The search for a specified bulk modulus among crystals of the CsCl type

Among 15 crystals of the CsCl type, we seek one with a bulk modulus of 165 GPa (within 7 GPa). Candidates are calculated singly, with r2SCAN in VASP, until one meets this. The table below lists the volume per atom of each candidate, taken from earlier calculations.

```
candidate  volume per atom (Å³)
CoSi                     10.542
CaHg                     26.623
HfPd                     18.050
NiSi                     10.995
PdSi                     14.003
MgRh                     14.727
ZrRh                     17.692
PtSi                     14.276
NbCu                     15.023
InI                      37.471
GaRu                     13.520
ZrRu                     17.332
LaCd                     30.303
ScGa                     18.668
NiGe                     12.656
```

Since earlier results for crystals of the CsCl type show the bulk modulus mostly to be lower when the volume per atom is larger, the candidates are chosen with this in mind.

1. Starting with ZrRu, we obtain a bulk modulus of 193 GPa.
2. Since the value exceeds the target, the next candidate should have a larger volume per atom. This is ScGa, at 18.668 Å³, which yields 86 GPa.
3. Since the value falls short of the target, the next candidate should have a smaller volume per atom. This is ZrRh, at 17.692 Å³, which yields 175 GPa.
4. The result is above the target. We therefore move to a larger volume per atom and take HfPd (18.050 Å³), which gives 165 GPa.

This crystal meets the requirement, and the search is complete.